The aim is to find, among 11 crystals that contain manganese, one with a density of 11.7 g/cm³ to within 0.3 g/cm³. Candidates are calculated one after another using r2SCAN in VASP.

Listed below is the mean atomic mass of each candidate, known before the search.

```
candidate            mean atomic mass (u)
Mn5SiB2 (I4/mcm)                     40.5
Sc4MnZnSe8 (F-43m)                   66.6
MnFePdPt (P4mm)                     103.1
Cs2MnS2 (Ibam)                       77.0
VMn (CsCl type)                      52.9
CaMn2O4 (I4_1/a)                     30.6
Mn4In5Ni (P4/mmm)                    85.3
MnRu2Sn (Heusler)                    93.9
TiMnIrGe (F-43m)                     91.9
Mn2AlCo4Ge (P4/mmm)                  55.7
TiV3Mn8 (P-4m2)                      53.3
```

Among crystals that contain manganese, a higher mean atomic mass has mostly gone with a higher density in earlier results. The choice of candidate follows this.

The search starts with Cs2MnS2, whose density is found to be 3.8 g/cm³.

Because the last result is too low, MnFePdPt is chosen next for its higher mean atomic mass, 103.1 u. It yields 11.7 g/cm³.

That crystal meets the target of 11.7 g/cm³, and the search stops here.